**In-plane stress of CdHgTeS (P3m1) as a function of biaxial strain in the (0001) plane, and where it meets the target**

The question here is at which biaxial strain in the (0001) plane the in-plane stress of CdHgTeS (P3m1) reaches 1.712 GPa, within 0.200 GPa. I answered it with Stillinger-Weber calculations in LAMMPS 22 Jul 2025. I should say that runs are possible at -2, -1, +1 and +2 % and at nothing in between.

The first run, at -1 %, gave -0.899 GPa. Up to now the value is too low. It is known that more stretching needs more tensile stress. Following that, the search moves on to +1 %, where the result is 0.915 GPa. Going by a straight line through the last two points, the target should be reached near +1.9 %. The nearest available setting, +2 %, gave 1.835 GPa. That meets the target within the tolerance, so there was no need to go further. In all, the search used three runs.